Searching crystals that contain oxygen for a chosen minimum direct gap

We have 11 crystals that contain oxygen. We want one whose minimum direct gap is 2.18 eV, give or take 0.04 eV. Candidates are calculated one by one with RPBE in GPAW. The geometries come from an earlier relaxation with rev-vdW-DF2. For each candidate we already have the mean atomic mass:

```
candidate        mean atomic mass (u)
MoO3 (Pnma)                      36.0
ZnPbO2 (P4mm)                    76.1
WSiAs2O8 (Pm)                    40.8
SnPbO2 (P4mm)                    89.5
MgGeO2 (P4/nmm)                  32.2
GePbO2 (Cm)                      78.0
SiAs2TeO8 (Pm)                   36.1
MoSiAs2O8 (Pm)                   33.5
GePbO2 (P4/nmm)                  78.0
MgGeO2 (C2/m)                    32.2
WO2 (R3m)                        71.9
```

We use a rule from earlier results for crystals that contain oxygen. A higher mean atomic mass usually comes with a smaller minimum direct gap. This guides the choice.

First up is ZnPbO2, with a result of 2.01 eV. A lower mean atomic mass should bring the value up. So we try WO2, at 71.9 u. The result is 1.53 eV. This goes the wrong way. WO2 breaks the rule of thumb, which shows that the mean atomic mass alone does not decide. The search continues. A lower mean atomic mass should bring the value up. So we try MgGeO2 (P4/nmm), at 32.2 u. The result is 2.18 eV. MgGeO2 (P4/nmm) gives 2.18 eV, which meets the target of 2.18 eV. That took three runs.